Goal: a band gap of 0.57 eV, within 0.05 eV, among 11 crystals that contain indium. Method PBEsol, program Quantum ESPRESSO, one crystal per run.

Formation energy for each candidate, from earlier calculations:

```
candidate     structure  formation energy (eV/atom)
LiInC12          P6/mmm                      0.0558
ZnIn2Se4           Aem2                     −0.5506
Sc4Al2GaInN8       Cmmm                     −1.2959
In4Au              C2/m                     −0.0600
Al2In3Sb3As2        R3m                     −0.1080
CsInP2S6           Imm2                     −0.4988
InSbO4           P3_121                     −1.2289
YGa4InN6           P3m1                     −0.5625
InCuCl4            R-3m                     −0.6944
Al3Ga2InP5N          Cm                     −0.4271
AlIn3N4           Pm-3m                     −0.0753
```

Guide for the search: in earlier results for crystals that contain indium, band gap mostly falls as formation energy rises, a higher formation energy going with a smaller band gap. Run 1, LiInC12: band gap 0.00 eV. To bring the result up, Al3Ga2InP5N is calculated next, with a lower formation energy of −0.4271 eV/atom. It gives 0.00 eV. This is too low, so the next candidate has a lower formation energy: InCuCl4, with −0.6944 eV/atom. It gives 0.55 eV. That meets the target of 0.57 eV, so this crystal is the one looked for. Stopped after three runs.